**Finding the biaxial strain in the (001) plane at which Mo4Te7S (Cm) reaches a target band gap**

At which biaxial strain in the (001) plane does the band gap of Mo4Te7S (Cm) reach 0.46 eV, within 0.01 eV? Calculations with rev-vdW-DF2 in Quantum ESPRESSO 7.5 answer this. Calculations can be done at -2, -1, 0, +1 and +2 % and at no other setting.

The first run, at 0 %, gives 0.51 eV. With the value too high and the direction unknown after one run, the next run is at +2 %. It yields 0.56 eV. By a linear estimate from the last two runs, the target lies at about -2.0 %. The next run is at -2 %, the nearest available setting, and gives 0.40 eV. Since the target falls between the results at -2 % and 0 %, a run at -1 %, which lies between the two, comes next and gives 0.46 eV. This is within the tolerance, and the search ends.